Locating the biaxial strain in the (001) plane at which ZnNi (P4/mmm) reaches a target Fermi velocity

For ZnNi (P4/mmm), we search for the biaxial strain in the (001) plane that brings the Fermi velocity to 5.82 ×10⁵ m/s within 0.07 ×10⁵ m/s. Each run is a PBEsol calculation in VASP. For this question the available settings are 0, +1, +2 and +3 %. Intermediate values cannot be run.

The first run, at +1 %, gives 7.06 ×10⁵ m/s. Since the result is too high and the direction is not yet known, a second run follows at +2 %, giving 6.55 ×10⁵ m/s. Drawing a straight line through the last two results, we expect the target at about +3.4 %. The nearest setting we can use is +3 %, and it gives 5.79 ×10⁵ m/s. With this result inside the tolerance, the search is complete. It took three runs in total.

All runs from this section are summarised below, listed in the order in which they were done.

```
strain (%)  mean Fermi velocity (×10⁵ m/s)
1                                     7.06
2                                     6.55
3                                     5.79
```